**A target band gap among crystals that contain scandium**

We seek a crystal among 15 crystals that contain scandium with a band gap of 2.9 eV, within 0.1 eV. The band gap is computed for one candidate at a time. The calculations use LDA in CP2K. The formation energy of every candidate is known from earlier calculations. It is shown below.

```
candidate,structure,formation energy (eV/atom)
ScInGe2Sb2Te8,R3m,-0.330
ScGaTe2H2,Pmm2,-0.458
YScIn2N4,R-3m,-1.129
Sc2O3,R3m,-3.805
ScAlSb2O6,R3m,-2.424
Sc3GaInN5,R3m,-1.480
ScAlB2N4,Pm,-1.368
ScGaN2,P4/mmm,-1.290
Sc3Ti2N3O4,I-4m2,-2.582
Sc6VTe2,P-62m,-0.619
ScAsO4,I4_1/amd,-2.490
ScAgI4,P2/m,-1.270
ScBN2,Amm2,-1.212
YScAs2,P4/mmm,-1.536
YScN2,P-4m2,-1.894
```

The choice rests on earlier results for crystals that contain scandium. There, a higher formation energy mostly comes with a smaller band gap.

1. We start with ScInGe2Sb2Te8. The result is 0.0 eV.
2. The value falls short of the target. We pick a lower formation energy. ScAlSb2O6 has -2.424 eV/atom and yields 2.8 eV.

This crystal fits. The search is complete after two runs.